The task is to find which of 13 crystals of space group Pmn2_1 has a mean nearest-neighbour distance of 2.5763 Å, within 0.0400 Å. The mean nearest-neighbour distance is calculated for one candidate at a time with PBE in the unnamed plane-wave code.

To guide the choice, here is the mean atomic mass of every candidate, known before the search.

```
candidate  mean atomic mass (u)
LiAgH2                    29.21
AlInAs2                   72.91
VMnO4                     28.31
WBiSb                    171.53
WBiP                     141.26
MoSiGe                    65.55
FeAgSnSb                 101.05
AgPtSnSb                 135.86
CdSiO3                    37.70
LuHO2                     51.99
AlNi2As                   54.82
WBiAs                    155.91
MgCoAgSb                  78.22
```

The search is guided by a trend seen in earlier results for crystals of space group Pmn2_1. Those with a higher mean atomic mass mostly also have a larger mean nearest-neighbour distance. We start with WBiAs, which gives 2.6204 Å. Since the value is too high, we pick WBiP, whose mean atomic mass is lower at 141.26 u. The calculation gives 2.5652 Å. Its result is within the tolerance, so the search stops here with this crystal as the answer.